Finding the biaxial strain in the (0001) plane that gives MgZn4O5 (R-3m) its wanted volume per atom

The task: find the biaxial strain in the (0001) plane that gives MgZn4O5 (R-3m) a volume per atom of 9.48 Å³, within 0.01 Å³. We use r2SCAN in VASP 6.6.1. The available runs use -1.5, -1, -0.5 and 0 %, and nothing lies in between.

The search begins at -0.5 %, which gives 9.61 Å³.

The current result is too high. Since stretching a crystal usually gives it more volume, the next run moves to -1 %, which gives 9.55 Å³.

A linear estimate from the last two runs puts the target near -1.58 %. We run the nearest available setting, -1.5 %, and obtain 9.49 Å³.

With 9.49 Å³ at -1.5 %, the result lies close enough to 9.48 Å³, and the search ends after three runs.

The following table collects all the runs from this section in the order of calculation.

| strain (%) | volume per atom (Å³) |
|---|---|
| -0.5 | 9.61 |
| -1 | 9.55 |
| -1.5 | 9.49 |